Choosing among crystals that contain scandium by effective hole mass

In this exercise, the effective hole mass of 9 crystals that contain scandium is calculated one candidate at a time, using revPBE in SIESTA, until one comes within 0.050 mₑ of 0.886 mₑ. Structural relaxation was done beforehand, with PBE.

Earlier calculations give the minimum direct gap of each candidate, as listed in the table below.

| candidate | structure | minimum direct gap (eV) |
|---|---|---|
| YSc4InN6 | C2 | 1.5 |
| Sc2AlIn2N5 | R3m | 2.1 |
| Sc2Zn2O5 | P6_3/mmc | 2.7 |
| Y2ScBN4 | Cm | 1.8 |
| LaScAl2O6 | P-3m1 | 3.9 |
| YSc2In2N5 | R3m | 1.8 |
| LaSc2In2N5 | R3m | 1.3 |
| YSc4GaN6 | C2 | 1.4 |
| ScAlGa2O6 | R3 | 3.9 |

For crystals that contain scandium, previous calculations suggest that the minimum direct gap and the effective hole mass tend to rise together. We choose the next candidate on that basis.

Our first candidate, Sc2AlIn2N5, gives 0.688 mₑ.

Since the value is too low, we try LaScAl2O6, whose minimum direct gap is larger at 3.9 eV. The result is 1.701 mₑ.

From a straight line through the two most recent results, we need a minimum direct gap of about 2.5 eV. Sc2Zn2O5, with 2.7 eV, is the closest of the remaining candidates and gives 0.883 mₑ.

This is the crystal we were looking for, so the search stops here.